**Crystals that contain oxygen screened for a target volume per atom**

Which of 11 crystals that contain oxygen has a volume per atom of 15.21 Å³, to within 0.20 Å³? Candidates are calculated one after another with r2SCAN in the unnamed plane-wave code.

The mean atomic mass of each candidate is already known and is listed below.

```
candidate   structure  mean atomic mass (u)
BaNi4O8          R-3m                 38.47
La2LuScO6        P3m1                 59.37
Mn2NiO3         P-3m1                 36.09
CsS2O6          Fd-3m                 32.56
SrCu2O3          Cmmm                 43.78
Ca2In2O5         Pmm2                 43.31
CaCdBi4O12         Pm                 65.58
NaNdO2       I4_1/amd                 49.81
ZnIn2SiO6       P-6m2                 41.91
Sr3CdO4         Pm-3m                 54.91
Ba2Sc3GaO8         P3                 43.37
```

The search is guided by earlier results for crystals that contain oxygen: in these, a higher mean atomic mass is mostly accompanied by a larger volume per atom.

The first candidate is CsS2O6, whose volume per atom comes out as 11.01 Å³. This lies below the target. With its higher mean atomic mass of 49.81 u, NaNdO2 is calculated next and gives 15.08 Å³. The result is within the tolerance, and the search ends with this crystal.